The task is to identify, from 16 crystals that contain selenium, a crystal whose volume per atom equals 18.466 Å³ within 0.500 Å³. I proceed candidate by candidate, calculating the volume per atom with HISS in the unnamed code.

The table below gives the mean atomic mass of every candidate, which was known before the search began.

```
candidate	structure	mean atomic mass (u)
ZnAlCuSe3	Cm	65.47
BeSe	NiAs type	43.99
Ga2CuAgTe2Se2	C2	90.50
SrCuSeF	P4/nmm	62.28
ZnCu2GeSe4	I-42m	72.62
NbSe	NiAs type	85.94
GaInAg2TeSe3	P1	95.60
Ta2Se5	Cmmm	108.11
ZnCd3Se4	P3m1	89.81
MgCuAgSiSe4	I-4	67.46
ZnInCuSe3	Cm	80.11
FeAg2GeSe4	Pmn2_1	82.51
Li2Al2SeS3	C2	30.37
NiSe	rock salt	68.83
Cu2ZnSnSe4	I-42m	78.38
MgGaInSe4	R3m	74.96
```

Among crystals that contain selenium, a higher mean atomic mass has mostly gone together with a larger volume per atom in earlier results, and I let this guide my choice. A first calculation, for ZnCd3Se4, gives 27.028 Å³. The result is above the target. Moving to a lower mean atomic mass, I took BeSe, at 43.99 u, which gives 14.568 Å³. A linear estimate from the last two results places the target near a mean atomic mass of 58.32 u. The closest remaining candidate is SrCuSeF (62.28 u), which gives 18.313 Å³. With this, I have found the crystal sought. The search took three runs.